Which of 13 crystals that contain gallium has a band gap of 1.394 eV, within 0.100 eV? Candidates are calculated one by one, using PBE in Quantum ESPRESSO 7.5.

For guidance, the mean atomic mass of each candidate, already known, is tabulated below.

| candidate | mean atomic mass (u) |
|---|---|
| GaInS3 (R-3) | 56.14 |
| YGaP2 (P-4m2) | 55.14 |
| AlGa3In4SbN7 (Pm) | 57.20 |
| Ga3InB (Pm-3m) | 66.96 |
| AlGa6InN8 (Pm) | 42.01 |
| Al5Ga2InN8 (P-42m) | 31.33 |
| LaScGa2O6 (P4/mmm) | 41.93 |
| Sc2GaInO6 (R32) | 37.04 |
| Al2Ga6P7N (Pm) | 43.95 |
| ScAl2Ga2In3O12 (R3) | 38.74 |
| Ga2MoO6 (P4_2/mnm) | 36.82 |
| Ga2Pt (antifluorite) | 111.51 |
| Ga4P3N (Cm) | 48.23 |

Earlier results for crystals that contain gallium show that those with a higher mean atomic mass mostly have a smaller band gap. This guides the choice of candidates. Ga4P3N was calculated first and gives 0.000 eV. The value falls short of the target. We therefore moved to Al5Ga2InN8, whose mean atomic mass is lower at 31.33 u, and obtained 2.357 eV. From the last two results, a linear estimate puts the target at a mean atomic mass of roughly 38.23 u. Among those left, ScAl2Ga2In3O12 is nearest with 38.74 u. It yielded 2.519 eV. Contrary to the rule of thumb, ScAl2Ga2In3O12 took the value further from the target, which shows that more than the mean atomic mass is involved. Being too high, this points towards a higher mean atomic mass. The candidate Al2Ga6P7N, with a mean atomic mass of 43.95 u, gives 0.754 eV. The straight line through the two latest results meets the target at a mean atomic mass of about 42.06 u. Among the remaining crystals AlGa6InN8, with 42.01 u, is closest, and its result is 1.366 eV. This crystal fits the target, and the search stops here.